# What biaxial strain in the (010) plane gives Hf2GeSnO8 (Cmmm) the mean nearest-neighbour distance we want?

The question here is which biaxial strain in the (010) plane brings the mean nearest-neighbour distance of Hf2GeSnO8 (Cmmm) to 2.00 Å, within 0.01 Å. We answer it with r2SCAN calculations in VASP 6.6.1. The possible settings are -1.5, -0.75, 0, +0.75 and +1.5 %. Runs at other values are not an option.

The first run, at 0 %, gives 1.97 Å.

The value so far is too low. Since stretching a crystal usually moves its atoms apart, the next setting to try is +1.5 %, which gives 2.00 Å. That does it. At +1.5 %, the result of 2.00 Å meets the target of 2.00 Å, after two runs.